The question here is which biaxial strain in the (010) plane brings the minimum direct gap of PbO (Pmn2_1) to 1.801 eV, within 0.007 eV. We answer it with LDA calculations in FLEUR. Before these calculations, the structures had been relaxed with rev-vdW-DF2. Only -1.6, -0.8, 0, +0.8 and +1.6 % are available as settings for the runs.

To begin with, a run at 0 % gives 1.736 eV. It is too low so far, but one run alone cannot tell us which way to move. A second run at -1.6 % gives 1.659 eV. On a straight line through the last two points, the target sits at about +1.35 %. The closest setting available is +1.6 %, with a result of 1.800 eV. That is within the tolerance, so the search ends here after three runs.